A target volume per atom among crystals that contain selenium

Which of 11 crystals that contain selenium has a volume per atom of 17.28 Å³, within 0.50 Å³? We calculate the volume per atom for one candidate at a time, with LDA in SIESTA.

The mean atomic mass of every candidate is already known. The table lists it.

```
candidate   structure  mean atomic mass (u)
Nb2WSnSe8        Imm2                 93.34
Bi4Te5Se           Cm                155.29
FeSe2            Pnnm                 71.26
Hg2SeS           P3m1                128.05
NaAl2AgSe4        I-4                 62.59
Cd2TeSe           R3m                107.85
NbWMo2Se8        Pmm2                 91.70
Zn2PbTe2Se       Imm2                112.02
PtWSe4         Pmn2_1                115.80
GaInSeS         P-6m2                 73.89
VSeS           P6_3mc                 53.99
```

The choice follows a trend from earlier results for crystals that contain selenium: a higher mean atomic mass mostly comes with a larger volume per atom. First we calculate Nb2WSnSe8. We get 22.09 Å³. Above the target. Next comes NaAl2AgSe4, with a lower mean atomic mass of 62.59 u. It gives 24.38 Å³. NaAl2AgSe4 breaks the rule of thumb. Its result moves away from the target. The mean atomic mass alone does not decide. We continue. We need a lower value, so we move to a lower mean atomic mass. VSeS has 53.99 u and gives 17.43 Å³. So this crystal is the one we want. The search ends.